The goal is a crystal with a band gap of 2.24 eV, within 0.10 eV, from among 13 crystals of space group P-4m2. Each candidate is computed separately using HSEsol in VASP 6.6.1. The crystal structures were relaxed beforehand with PBE. The candidates and their known mean atomic masses are listed here.

```
candidate   mean atomic mass (u)
Al2SbP                      51.7
NbAlO4                      30.6
In2AsN                      79.6
Cd2SeS                      84.0
GaAlSb2                     85.1
Hf3TiS8                     70.0
GaAlP2                      39.7
ScTaO4                      48.3
HfSnO4                      60.2
LaGdPt2Bi2                 184.0
GaInSb2                    107.0
ZrSnSe4                     87.6
In2SbAs                    106.6
```

Earlier results for crystals of space group P-4m2 show that those with a higher mean atomic mass mostly have a smaller band gap. This guides the choice. For the first candidate, Al2SbP, the calculated band gap is 1.20 eV. This is too low, so a crystal with a lower mean atomic mass is next: NbAlO4, with 30.6 u. It gives 3.43 eV. A linear estimate places the target at a mean atomic mass of about 41.9 u. Among those not yet calculated, GaAlP2 comes closest with 39.7 u. It yields 2.22 eV. This is the crystal sought. The search ends after three runs.